Finding a crystal with a set transverse speed of sound among crystals of space group P4/mmm that contain molybdenum

This section searches 8 crystals of space group P4/mmm that contain molybdenum for a transverse speed of sound of 2.198 km/s, within 0.050 km/s. Each candidate is calculated in turn with MACE-MPA-0 in MACE.

Earlier calculations give the volume per atom for every candidate. They are listed below.

```
candidate  volume per atom (Å³)
TaNbMo6                    16.3
CoRu2Mo                    13.5
WMoSi2Ge2                  14.5
Co2RuMo                    12.6
Ta5Mo3                     17.2
ZrHfMo2N4                  11.2
Nb5Mo3                     17.2
V5Mo3                      14.3
```

Within crystals of space group P4/mmm that contain molybdenum, the transverse speed of sound is mostly lower where the volume per atom is larger. This rule from earlier results directs the search. Candidate 1 is V5Mo3, with a transverse speed of sound of 2.579 km/s. The result is too high. So the search turns to a larger volume per atom. The choice is TaNbMo6, at 16.3 Å³. Its result is 3.069 km/s. Contrary to the rule of thumb, TaNbMo6 moved the result away from the target. Other factors besides the volume per atom play a part. The search goes on from here. Since the value is too high, a candidate with a larger volume per atom is chosen next. This is Ta5Mo3, whose volume per atom is 17.2 Å³, and its result is 2.232 km/s. The result matches the target of 2.198 km/s within the tolerance. The search ends with this crystal.